The search concerned 10 sheets that contain sulfur. An electron affinity of 4.28 eV, with a tolerance of 0.08 eV, was to be found, and the candidates were calculated one at a time at the r2SCAN+rVV10 level with VASP. The geometries used were obtained from a preceding relaxation with PBE+D3(BJ). For each candidate, the band gap was determined in earlier calculations. These values are listed in the following table.

```
candidate                   form  band gap (eV)
HfSn2S6                 2 layers            1.3
Ga2InSe2S           single layer            2.3
PtS2                single layer            2.0
CuH2SO5                 2 layers            1.4
MoSeS               single layer            1.8
WS2        turned 180°, S over S            1.8
Sb2S2IBr                2 layers            1.9
GeSnS4                  2 layers            1.1
GeS2                    2 layers            1.6
ZrS2         parallel, S over Zr            1.2
```

Earlier results for sheets that contain sulfur show that those with a larger band gap mostly have a smaller electron affinity. This is used to guide the choice of candidates.

The search was started with GeSnS4. Its electron affinity was found to be 5.65 eV.

Since the last result was too high, a candidate with a larger band gap was taken. For GeS2 (1.6 eV), 4.27 eV was obtained.

This crystal is therefore the one that was sought, and the search is ended.